**Selecting a crystal from crystals that contain oxygen by its minimum direct gap**

This part of the report searches 13 crystals that contain oxygen for one with a minimum direct gap of 3.858 eV, within 0.200 eV, and the minimum direct gap of each candidate is calculated in turn with PBE+D3(BJ) in GPAW 26.7.0. The crystal structures used here had already been relaxed with PBE before these calculations were carried out. For each candidate, the mean atomic mass is already known, as shown in the table below.

| candidate | structure | mean atomic mass (u) |
|---|---|---|
| In2SiGeO7 | Cm | 40.2 |
| SiO2 | C222_1 | 20.0 |
| SiGe3N4O2 | P1 | 33.4 |
| Mg3SiO5 | R3m | 20.1 |
| AlGa3O6 | R3 | 33.2 |
| AlGaO3 | R-3 | 28.9 |
| Sn2CO6 | C222 | 38.4 |
| GeO2 | rutile | 34.9 |
| AlSbO4 | P3_121 | 35.5 |
| ZnO | P4_2/mnm | 40.7 |
| SiO2 | Fd-3m | 20.0 |
| Na6BrClO2 | P4/mmm | 28.5 |
| Mg3ZnO4 | Cmmm | 25.3 |

The choice of candidates was guided by earlier results for crystals that contain oxygen, which show that those with a higher mean atomic mass mostly have a smaller minimum direct gap.

The first candidate is AlGa3O6, whose minimum direct gap comes out as 3.178 eV. This is too low, so the next candidate should have a lower mean atomic mass: AlGaO3, with a mean atomic mass of 28.9 u, which gives 3.880 eV. This is close enough to the target of 3.858 eV, so this crystal is the one that was sought, found after two runs.